A search was made for the biaxial strain in its plane at which the band gap of MoSeS (single layer) equals 1.440 eV to within 0.030 eV, using GFN1-xTB as implemented in tblite. Only the settings -2, -1, 0, +1 and +2 % can be examined, as the runs are restricted to these values.

The value obtained at 0 %, the starting point, is 1.270 eV.

This is too low, and a single run does not show in which direction to move, so a second calculation is made at -1 %. It gives 1.437 eV.

This lies within the tolerance, and the search ended there.